### Selecting from crystals of space group P6_3/mmc that contain carbon by mean nearest-neighbour distance

Among 15 crystals of space group P6_3/mmc that contain carbon, we look for one with a mean nearest-neighbour distance of 2.1469 Å, within 0.0100 Å. The mean nearest-neighbour distance is calculated with r2SCAN using VASP 6.6.1, for one candidate after another.

The mean atomic mass is already known for every candidate and is listed in the table below.

| candidate | mean atomic mass (u) |
|---|---|
| Nb4SiC3 | 54.47 |
| Ti3GeC2 | 40.04 |
| V2PC | 36.22 |
| Nb3AlC2 | 54.95 |
| Zr3Al3C5 | 37.70 |
| V2GaC | 45.90 |
| V2InC | 57.18 |
| Cr2GeC | 47.16 |
| Nb3C2 | 60.55 |
| Ta2Al3C4 | 54.54 |
| Nb4InC3 | 65.31 |
| Zr2AgC | 75.58 |
| V2AsC | 47.20 |
| LiBC | 9.92 |
| V2AlC | 35.22 |

The choice is guided by earlier results for crystals of space group P6_3/mmc that contain carbon. In these, a higher mean atomic mass mostly comes with a larger mean nearest-neighbour distance.

Our first choice is Zr2AgC, and its mean nearest-neighbour distance turns out to be 2.4897 Å. Too high. Zr3Al3C5, with a lower mean atomic mass of 37.70 u, comes next. It yields 2.1429 Å. This crystal therefore meets the target, and the search stops after two runs.